Calculations with VASP at the PBEsol level are used to find the pressure at which ZnSn4Se5 (I4/mmm) has a density of 6.520 g/cm³ ± 0.030 g/cm³. The data set contains runs at 0, 1.5, 3 and 6 GPa and at no other settings.

At 0 GPa, the first calculation yields 6.171 g/cm³. The current value is too low. Since pressure raises the density, the next setting is 3 GPa, which gives 6.515 g/cm³. The result matches 6.520 g/cm³ within the tolerance. The search ends after two runs.